**Which of the crystals that contain copper reaches the wanted shear modulus**

Among 13 crystals that contain copper, one with a shear modulus of 51.5 GPa (tolerance 1.0 GPa) is wanted. Candidates are calculated singly with PET-MAD-S 1.6 in UPET 0.3.1.

For each candidate, the volume per atom is already known from previous calculations:

```
candidate          volume per atom (Å³)
Cd2CuAuPb2 (F222)                 22.29
ZnCuSn (Fmmm)                     18.44
InCuTe2 (C2/m)                    24.79
CuAg5Sb2 (Pmm2)                   18.71
NaCuBr2 (P4/mmm)                  22.10
InCuAg2 (Pmm2)                    16.82
Cu2SiSeS2 (Imm2)                  18.54
Cu3Au5Sn8 (P2/m)                  21.31
Al2CuAgSe4 (Pc)                   23.07
GaCu6Sn (Pmm2)                    13.08
LiCuHgPbTe4 (I-4)                 32.54
AlCu6Sn (Pmm2)                    13.04
Al2CuAg2 (Immm)                   15.45
```

For crystals that contain copper, earlier results link a larger volume per atom to a lower shear modulus in most cases. This trend guides which candidate is tried next.

1. The search begins with Al2CuAgSe4, whose shear modulus is 22.1 GPa.
2. Too low. The next candidate, AlCu6Sn, has a smaller volume per atom of 13.04 Å³ and gives 51.0 GPa.

This is the crystal the search was looking for.